Calculations with PBEsol in the unnamed plane-wave code were used to find the pressure that brings the volume per atom of KSi2BO6 (P2_12_12_1) to 11.45 Å³ within 0.04 Å³. Within this data set, the setting takes the values 0, 1.5, 3 and 4.5 GPa only.

A first run was made at 0 GPa. It gives 12.29 Å³. The result is too high. The side of the next step is fixed by the fact that pressure lowers the volume per atom, and the run at 3 GPa gave 11.71 Å³. A straight line through the last two runs reaches the target at about 4.3 GPa. The nearest available setting is 4.5 GPa, which gives 11.47 Å³. This is within the tolerance, and the search ends after three runs.